Among 11 chlorine-doped crystals, a crystal with a substitution energy of 1.221 eV ± 0.200 eV is sought. Candidates are calculated one by one with r2SCAN in the unnamed plane-wave code.

Table: change in volume per atom of the candidates, from earlier calculations.

| candidate | crystal structure | defect | change in volume (%) |
|---|---|---|---|
| ThGeTe | I4/mmm | Cl-doped, cell of 30 atoms | −0.8 |
| TiWC2 | R-3m | Cl-doped, cell of 52 atoms | 2.7 |
| SrHBr | P4/nmm | Cl-doped, cell of 48 atoms | −0.6 |
| MoN | P6_3mc | Cl-doped, cell of 32 atoms | 3.0 |
| La2SeS | P4/mmm | Cl-doped, cell of 32 atoms | 0.2 |
| Sn3PbTe4 | Cmmm | Cl-doped, cell of 32 atoms | −0.3 |
| Zr2W2C3 | R3m | Cl-doped, cell of 28 atoms | 3.9 |
| TaNO | P2_1/c | Cl-doped, cell of 24 atoms | 4.1 |
| SrCa2Cu3O6 | Cmmm | Cl-doped, cell of 24 atoms | 5.8 |
| Na4SeSO8 | F222 | Cl-doped, cell of 28 atoms | 8.1 |
| Ag4TeSe5 | I4/m | Cl-doped, cell of 30 atoms | 0.8 |

Trend for chlorine-doped crystals from earlier results: larger change in volume per atom, mostly higher substitution energy. The search follows this trend. Starting with Cl-doped SrHBr gives −0.394 eV. The result is too low. Cl-doped TiWC2, with a larger change in volume per atom of 2.7 %, follows and gives 1.360 eV. This meets the target within the tolerance, and the search among the crystals ends here.